This search looks among 9 crystals that contain lithium for a mean nearest-neighbour distance of 1.9851 Å within 0.0300 Å. Candidates are taken one by one, and each is calculated with OFR2 in VASP. Each candidate is listed with its mean atomic mass, which is known beforehand.

| candidate | mean atomic mass (u) |
|---|---|
| LiCo2Ge (Heusler) | 49.36 |
| Li2AlPt (F-43m) | 58.99 |
| LiTa2AgO6 (R3) | 57.27 |
| LiCoNiGe (F-43m) | 49.30 |
| LiTaO3 (R3c) | 47.18 |
| Li2O (antifluorite) | 9.96 |
| Li2AlPd (F-43m) | 36.82 |
| LiInSn (half-Heusler) | 80.16 |
| Li2O (rutile) | 9.96 |

For crystals that contain lithium, earlier results suggest that the mean nearest-neighbour distance is mostly larger where the mean atomic mass is higher. We use this as a guide. We start with Li2AlPd, which gives 2.6223 Å. The result lies above the target, so we pick Li2O (antifluorite), whose mean atomic mass of 9.96 u is lower. Its result is 1.9761 Å. With this result inside the tolerance, the search stops here, after two runs.